Among 10 crystals that contain yttrium, a crystal with a mean nearest-neighbour distance within 0.03 Å of 2.78 Å is sought. Each candidate is calculated in turn with PBEsol, using the unnamed code.

For all candidates, the mean atomic mass is known in advance:

| candidate | mean atomic mass (u) |
|---|---|
| YInAsN (P3m1) | 73.2 |
| YNi2 (cubic Laves) | 68.8 |
| YCo2Au2As2 (Pm) | 107.2 |
| YB2 (I4/mmm) | 36.8 |
| YAlN2 (P-6m2) | 36.0 |
| YScN2 (Pmmn) | 40.5 |
| Y2InN3 (P-3m1) | 55.8 |
| LiY3Mg3Ag2 (Amm2) | 62.5 |
| YSc2InAs4 (I4/mmm) | 74.2 |
| Li2YSbTe4 (P2/m) | 91.9 |

For crystals that contain yttrium, earlier results indicate that the mean nearest-neighbour distance is mostly larger where the mean atomic mass is higher. The choice of candidates follows this. For the first candidate, Li2YSbTe4, the mean nearest-neighbour distance comes out as 3.00 Å. This is too high, so a crystal with a lower mean atomic mass is next: YSc2InAs4, with a mean atomic mass of 74.2 u. It gives 2.79 Å. This crystal satisfies the tolerance and is the one looked for, and the search concludes after two runs.